### Control of density in Ru4Si3Ge (R3) by strain along [0001] under uniaxial stress

At which strain along [0001] under uniaxial stress does the density of Ru4Si3Ge (R3) reach 8.612 g/cm³, within 0.010 g/cm³? This is answered by calculations with PET-OMat-S in UPET 0.3.1. For this question, the available settings are -2.4, -1.2, 0, +1.2 and +2.4 % only.

The search starts at 0 %. The result there is 8.557 g/cm³. Result so far: too low. Physical basis for the next step: stretching a crystal usually lowers its density. Next setting: -1.2 %, giving 8.611 g/cm³. This agrees with the target of 8.612 g/cm³ to within the tolerance, which ends the search after two runs.